Finding the pressure that gives HfNiSi (half-Heusler) the wanted lattice parameter a

I want to know at which pressure the lattice parameter a of HfNiSi (half-Heusler) comes to 5.735 Å, within 0.008 Å. To find out, I run PBE calculations in VASP. The settings at which I am able to carry out runs are 0, 4, 8 and 16 GPa.

The first run, at 0 GPa, gives 5.783 Å.
My result is too high at this point. Since pressure usually shortens the lattice parameters, the next setting should be 4 GPa. It gives 5.736 Å.
The result is close enough to the target, so I end the search after two runs.